Exercise: at which biaxial strain in the (0001) plane does the strain normal to the plane of TaBiSe4 (P-6m2) reach −1.059 %, within 0.200 %? Calculations with PBE+D3(BJ) in VASP answer this. Runs are possible only at -3, -1.5, +1.5 and +3 %.

Start at +3 %: the result is −2.698 %. With the value too low and given that a crystal that is stretched in a plane usually gets thinner across it, the search moves to −1.5 %. Result: 0.882 %. Drawing a straight line through the last two points puts the target near +0.9 %. We run the nearest setting, +1.5 %, and get −1.132 %. Close enough to −1.059 %, within the tolerance. Done.